Using UPET 0.3.1 at the PET-OMAD-S+D3(BJ) level, we search for the biaxial strain in the (100) plane at which the in-plane stress of Ga3InN4 (Cm) equals -6.074 GPa within 1.000 GPa. Calculations could be carried out only at -3, -1.5, +1.5 and +3 %.

The first run, at +3 %, gives 9.653 GPa. The current value is too high. As more stretching needs more tensile stress, the appropriate next setting is -1.5 %, for which the calculation returned -5.465 GPa. With -5.465 GPa at -1.5 %, the target of -6.074 GPa is reached after two runs.